In this exercise we ask at which biaxial strain in the (100) plane the maximum zone-centre phonon frequency without LO shift of NbMo (Cmmm) reaches 215.2 cm⁻¹, within 2.0 cm⁻¹. We answer the question with PBE calculations in SIESTA. The set of possible settings is fixed: runs can be made at -1.5, 0, +1.5 and +3 %, but not at any other value.

As a starting point we take 0 %, and the result is 241.5 cm⁻¹. This is too high, and from a single run we cannot tell which way to go, so we make a second run at -1.5 %. It gives 254.8 cm⁻¹. A linear estimate from the last two runs puts the target at roughly +3.0 %. The nearest setting available is +3 %, which gives 215.3 cm⁻¹. This result is within the tolerance, which completes the search.